The volume per atom of Ta2Pb2O7 (Fd-3m) is to be brought to 13.470 Å³, with a tolerance of 0.040 Å³, by varying the pressure. All values are obtained from MACE-MPA-0 calculations in MACE. It is assumed that runs are possible at 0, 3, 6 and 12 GPa and at no other settings.

A first run is made at 6 GPa, and a value of 13.867 Å³ is obtained. The next setting is fixed by the observation that pressure lowers the volume per atom. As the present value is too high, the run is made at 12 GPa. It gives 13.475 Å³. This value is accepted, as it lies within the tolerance of the target.